### Hf3N2 (R-3m): finding the right strain along [0001] under uniaxial stress for a target density

Here's the question. At what strain along [0001] under uniaxial stress does the density of Hf3N2 (R-3m) reach 13.34 g/cm³, within 0.01 g/cm³? We answer it with PBE calculations in VASP 6.6.1. The choices are -2, -1, 0, +1 and +2 %. Those are the only settings we can run.

The first run is at +2 %, and it gives 13.27 g/cm³. So far the value is too low. We know that stretching a crystal usually lowers its density. So the next setting is +1 %. It gives 13.34 g/cm³. That is inside the tolerance. We end the search after two runs.